Screening crystals of space group C2 that contain oxygen for a target value of the band gap

Among 8 crystals of space group C2 that contain oxygen, one is sought whose band gap equals 4.2 eV within 0.2 eV. The candidates are calculated one after the other with PBEsol in Quantum ESPRESSO 7.5.

The values of formation energy from earlier calculations are collected in the following table.

```
candidate     formation energy (eV/atom)
In2Au2S3O3                       -0.5408
KLiTa2O6                         -2.6885
LiAsP3HO10                       -1.9105
MgZn2O3                          -1.8646
Ti4GeSnO12                       -2.5050
Rb2GePbO4                        -1.5144
Ga2Cd4AgAuO8                     -0.9974
SiGe2SnO8                        -1.8873
```

Among crystals of space group C2 that contain oxygen, the band gap has in earlier results mostly fallen as the formation energy rises, and the search is guided accordingly.

The first candidate is Ga2Cd4AgAuO8, whose band gap comes out as 0.0 eV.

The result lies below the target. The next choice is therefore KLiTa2O6, whose formation energy of -2.6885 eV/atom is lower. Its result is 4.3 eV.

The search is thus complete: this crystal meets the requirement within the tolerance.